### Finding the biaxial strain in the (001) plane that gives KLaSn2O6 (P4/mmm) the wanted density

We looked for the biaxial strain in the (001) plane at which the density of KLaSn2O6 (P4/mmm) comes to 6.17 g/cm³, give or take 0.01 g/cm³. All runs were done with r2SCAN in GPAW. Keep in mind that results exist only at 0, +0.8, +1.6 and +2.4 %.

At 0 %, the first result is 6.38 g/cm³. So far the result is too high. We know that stretching a crystal usually lowers its density, so the search moves to +0.8 %. That run gives 6.31 g/cm³.

Drawing a straight line through the last two results puts the target near +2.40 %. The nearest setting we can use is +2.4 %, with a result of 6.17 g/cm³. That result is within the tolerance, which ends the search.